The question addressed was at what biaxial strain in the (100) plane the volume per atom of Fe3Co2Pd5 (C2/m) would be 13.944 Å³, with a tolerance of 0.020 Å³. It was answered by a series of SevenNet-l3i5 calculations in SevenNet 0.13.0. Only the settings -0.8, 0, +0.8 and +1.6 % were accessible to the calculations.

At 0 %, the initial calculation yielded 13.693 Å³. The current value was too low, and because stretching a crystal usually gives it more volume, the search turned to the side this implied. At +0.8 % the result was 13.818 Å³. A linear estimate put the target at approximately +1.61 %. The closest setting that could be used was +1.6 %, where the result was 13.943 Å³. As this was within the tolerance, the search stopped at that point.